Finding the thickness of a film with (110) faces at which AlGaCo2 (P4/mmm) reaches a target surface energy

We want a surface energy of 1.761 J/m² for AlGaCo2 (P4/mmm), within 0.008 J/m². The setting to change is the thickness of a film with (110) faces. All runs are PBE calculations in VASP 6.6.1. The available settings are 4.1, 6.1, 8.1 and 10.1 Å. Runs at any other setting are not possible.

Our first calculation is at 6.1 Å. It yields 1.813 J/m².

This is too high. One run does not show which way to go, so we try 8.1 Å. It gives 1.783 J/m².

The last step went the right way, but not far enough. So we go on to 10.1 Å. It gives 1.760 J/m².

The value matches 1.761 J/m² within the tolerance, and no further run is needed.

The table below lists all runs in the order they were made.

| thickness (Å) | surface energy (J/m²) |
|---|---|
| 6.1 | 1.813 |
| 8.1 | 1.783 |
| 10.1 | 1.760 |